The task is to find, among 12 crystals of space group Pm-3m, one whose longitudinal speed of sound is 4.162 km/s to within 0.100 km/s. Each candidate is calculated in turn with PBEsol in Quantum ESPRESSO 7.5. Before the search, we gather the mean nearest-neighbour distance of each candidate from earlier calculations into a table.

\begin{tabular}{lr}
\hline
candidate & mean nearest-neighbour distance (Å) \\
\hline
CsLi3Br4 & 3.138 \\
Hf3CuN4 & 2.224 \\
Cr3GaO & 2.047 \\
Rb4Cl3F & 3.194 \\
BaPb3Te4 & 3.292 \\
Ba3MgO4 & 2.668 \\
Na4I3Br & 3.155 \\
K4Cl3F & 3.035 \\
CsK3F4 & 2.759 \\
Na4Cl3F & 2.723 \\
Na3AgO & 2.492 \\
Ti3PbB & 2.329 \\
\hline
\end{tabular}

Since earlier results for crystals of space group Pm-3m show the longitudinal speed of sound mostly falling as the mean nearest-neighbour distance rises, we choose candidates with this in mind.

For the first candidate, Ba3MgO4, we obtain a longitudinal speed of sound of 5.084 km/s. This is too high, so we turn to a crystal with a larger mean nearest-neighbour distance: K4Cl3F, with 3.035 Å. It gives 4.118 km/s. Since this crystal meets the target, the search is finished after two runs.